The biaxial strain in the (001) plane at which the volume per atom of HfVSiGe (Pmm2) equals 16.1 Å³, to within 0.1 Å³, is found by calculations in GPAW 26.7.0 with PBEsol. The calculations are restricted to the settings 0, +1.2, +2.4 and +3.6 %.

The search begins at +1.2 %, where the value is 15.9 Å³.

The value so far is too low. Since stretching a crystal usually gives it more volume, the next run uses +2.4 %. It gives 16.1 Å³. The deviation from the target 16.1 Å³ is within the tolerance. The search ends here.